The search covers 9 crystals that contain molybdenum. Target: a formation energy of −0.91 eV/atom, tolerance 0.02 eV/atom. Each candidate is calculated separately with r2SCAN+D3(BJ) in VASP 6.6.1. Volume per atom for each candidate, from earlier calculations:

| candidate | structure | volume per atom (Å³) |
|---|---|---|
| WMoS4 | P-3m1 | 17.91 |
| WMoSe4 | Pmma | 20.51 |
| Mo2TeSe3 | P-3m1 | 21.61 |
| MoSeS | Pm | 19.18 |
| Mo4Se7S | R3m | 20.14 |
| Ta2VMoS8 | Pmm2 | 18.56 |
| WMo3Te7Se | Pm | 25.19 |
| Mo4TeSe3S4 | Pm | 19.72 |
| TaMo3S8 | Imm2 | 18.19 |

For crystals that contain molybdenum, earlier results show that those with a larger volume per atom mostly have a higher formation energy. The next candidate is chosen on this basis.

1. Candidate 1: TaMo3S8. Result: −1.10 eV/atom.
2. To raise the value, a crystal with a larger volume per atom is taken: Mo4TeSe3S4, at 19.72 Å³. Its result is −0.83 eV/atom.
3. A straight line through the last two results places the target at a volume per atom of about 19.27 Å³. Of the remaining candidates, MoSeS is nearest, at 19.18 Å³, and gives −0.90 eV/atom.

MoSeS meets the target with −0.90 eV/atom, after three runs.